We had 9 crystals of space group R3 and wanted one with a band gap of 2.7 eV, give or take 0.1 eV. Each candidate took its own PBE calculation in Quantum ESPRESSO, one after the other. From earlier calculations we already had the formation energy of each candidate, listed below.

```
candidate   formation energy (eV/atom)
NaLiNb2Se6                      −0.727
ScInBi2O6                       −1.811
CsKPbH6O6                       −1.147
Co3NiSi3Ge                      −0.428
Al3GaS6                         −0.897
Ru8Si7Ge                        −0.580
MgTeO                           −1.208
Mn3CrO6                         −1.713
ScGa3O6                         −2.184
```

We relied on a trend from earlier results for crystals of space group R3: a higher formation energy mostly came with a smaller band gap.

We started with ScGa3O6, which gave 3.1 eV. The value was too high. Next came Mn3CrO6, a crystal with a higher formation energy (−1.713 eV/atom), and it gave 0.0 eV. With the result below the target, we chose ScInBi2O6, which had a lower formation energy at −1.811 eV/atom, and got 2.9 eV. So this is where the search ended. From the results so far and the rule we followed, the crystal we wanted should have had a formation energy between −1.811 eV/atom and −1.713 eV/atom, but none of the untried candidates fell in that range. The closest we got was ScInBi2O6, at 2.9 eV, and that was after three runs.